**Biaxial strain in the (001) plane needed for a target minimum optical phonon frequency of CeCo2Si2 (I4/mmm)**

Aim: find the biaxial strain in the (001) plane at which the minimum optical phonon frequency of CeCo2Si2 (I4/mmm) reaches 144.82 cm⁻¹, within 0.50 cm⁻¹. Calculations with PBEsol in the unnamed plane-wave code answer this. The choice of setting is limited to -2, -1, 0, +1 and +2 %.

Start at -2 %. The run gives 155.57 cm⁻¹. The value from the first run is too high. That run used an extreme setting, so only one direction is left. We take 0 % next. The result is 149.91 cm⁻¹.

A straight line through the last two runs reaches the target at about +1.8 %. The nearest available setting is +2 %. It gives 145.07 cm⁻¹. This is within the tolerance. The search ends.